The question is at which share of Hf replaced by Si the lattice parameter a of Hf3GeO8 (C2/m) reaches 8.916 Å, within 0.040 Å. We answer it with MACE-MPA-0+D3(BJ) calculations in MACE. The available runs are at 0, 33.3, 66.7 and 100 % only.

Starting from 0 %, we obtain 9.406 Å.

The first run used an end of the available range and gave a value above the target. Only settings on one side remain, so 66.7 % is run next. It gives 8.661 Å.

Drawing a line through the last two points puts the target near 44 %. We take 33.3 %, the closest option, and get 8.908 Å.

That is inside the tolerance. No further runs are needed.